# Control of the pressure to set the band gap of GaInN2 (P3m1)

We determine the pressure at which the band gap of GaInN2 (P3m1) reaches 0.48 eV within 0.01 eV, using PBEsol calculations in VASP. Calculations are available only at the following settings: 0, 3, 6 and 9 GPa.

An initial run at 0 GPa gives 0.30 eV. An extreme setting was tried first. Its result was too low, which leaves only the settings on one side of it. Of these, 6 GPa is run next and gives 0.42 eV.

The linear estimate is 9.0 GPa. The nearest setting, 9 GPa, is calculated next and gives 0.47 eV. This meets the target of 0.48 eV within tolerance, and the search stops.